Candidates are calculated one after another until one has a change in volume per atom of 2.9 %, within 0.1 %. The pool holds 12 bromine-doped crystals that contain selenium. The method is MACE-MPA-0 in MACE 0.3.16.

The following table shows the distance to the site's neighbours for each candidate. The values come from earlier calculations.

| candidate | crystal structure | defect | mean distance to neighbours (Å) |
|---|---|---|---|
| Zn3Cd3SeS5 | P3m1 | Br-doped, cell of 36 atoms | 2.858 |
| Sb4Te3Se3 | P-1 | Br-doped, cell of 30 atoms | 3.137 |
| PdSe2 | Pa-3 | Br-doped, cell of 24 atoms | 2.740 |
| Ga2CuAsSe2 | I-4m2 | Br-doped, cell of 30 atoms | 2.750 |
| Cd3Hg3Se4S2 | P3m1 | Br-doped, cell of 36 atoms | 3.020 |
| SbAsTe2Se | C2 | Br-doped, cell of 30 atoms | 3.334 |
| Cu2ZnSnSe4 | I-42m | Br-doped, cell of 32 atoms | 2.750 |
| GeSnTeSe | R3m | Br-doped, cell of 28 atoms | 3.024 |
| Al2CuAsSe2 | I-4m2 | Br-doped, cell of 30 atoms | 2.876 |
| Cd3TeSeS | P3m1 | Br-doped, cell of 36 atoms | 3.024 |
| BaCu2Se2 | I4/mmm | Br-doped, cell of 25 atoms | 3.114 |
| OsSe2 | Pa-3 | Br-doped, cell of 24 atoms | 2.597 |

The choice of candidate follows a rule for bromine-doped crystals that contain selenium. In earlier results, a larger distance to the site's neighbours mostly came with a larger change in volume per atom.

The calculation for Br-doped BaCu2Se2 comes first. Its change in volume per atom is 2.2 %. A result that is too low calls for a larger distance to the site's neighbours. The candidate Br-doped Sb4Te3Se3 has 3.137 Å. It yields 2.9 %. This crystal meets the target of 2.9 %. The search ends here.